We wanted to find the pressure at which the lattice parameter c of ReMoS4 (P-3m1) came to 24.10 Å, within 0.02 Å, and answered this with rev-vdW-DF2 calculations in CP2K 2026.2. Only 0, 0.5, 1 and 1.5 GPa were open to calculation, so the answer had to be chosen from among these values.

A first run was made at 0 GPa. It gave 24.39 Å.

Given a value that was too high, and given that pressure usually shortens the lattice parameters, the search moved to 0.5 GPa. The calculation returned 24.24 Å.

From the last two runs, a linear estimate put the target at about 0.97 GPa. The nearest setting we could use was 1 GPa. It gave 24.10 Å.

The result was close enough to 24.10 Å, within the tolerance, and the search stopped here.